For FeCo (CsCl type), the volume per atom is to be brought to 11.089 Å³, within 0.010 Å³, by varying the share of Fe replaced by Al. Calculations with PBEsol in GPAW 26.7.0 supply the values. Runs can be performed at 0, 33.3, 66.7 and 100 % and at no other settings.

Run one is made at 100 % and gives 11.332 Å³. A value too high at the extreme setting leaves settings on one side only. Of these, 66.7 % comes next. Its result is 11.254 Å³. The last step went the right way but not far enough. The next run, at 0 %, gives 11.089 Å³. With the target at 11.089 Å³, the result falls within the tolerance. The search therefore stops.